Matching a wanted density among crystals that contain nitrogen

Here the aim is to find, among 11 crystals that contain nitrogen, one with a density of 6.41 g/cm³, within 0.20 g/cm³. The calculations use MACE-MPA-0+D3(BJ) in MACE 0.3.16 and cover one candidate at a time.

The candidates and their known values of mean atomic mass are shown below.

| candidate | structure | mean atomic mass (u) |
|---|---|---|
| MoN2 | P-6m2 | 41.3 |
| Al3B5N8 | Amm2 | 15.4 |
| Ga2InN3 | Cm | 49.4 |
| AlGaIn3N5 | R3m | 51.1 |
| ZnGeN2 | Pna2_1 | 41.5 |
| Sc8Al2GaInN12 | P-1 | 31.9 |
| YSc3AlN5 | R3m | 32.1 |
| Si2GeSn3N8 | Imm2 | 42.6 |
| NbN | I4_1md | 53.5 |
| B6PN5 | P-6m2 | 13.8 |
| Si3N4 | P31c | 20.0 |

Among crystals that contain nitrogen, the mean atomic mass and the density mostly rise together. So a higher mean atomic mass points to a higher density. This guides the next choice. The search begins with YSc3AlN5, which gives 4.74 g/cm³. This is too low. So the next candidate should have a higher mean atomic mass. It is Si2GeSn3N8, with a mean atomic mass of 42.6 u. It gives 6.46 g/cm³. The result for Si2GeSn3N8 is 6.46 g/cm³. This meets the target.